This section looks at the minimum direct gap of Sr3Hf2O7 (I4/mmm). We look for the biaxial strain in the (001) plane where it equals 4.493 eV, within 0.010 eV. All runs use r2SCAN in the unnamed code. Only the following settings are possible for the runs: -1.6, -0.8, 0, +0.8 and +1.6 %.

We begin with a run at 0 %. It gives 4.414 eV. The value is too low. With only one run, we do not know which direction helps. We try -1.6 % next and get 4.571 eV. A straight line through the last two runs reaches the target at about -0.81 %. The nearest setting we can use is -0.8 %. It gives 4.491 eV. This is within the tolerance, and the search is finished.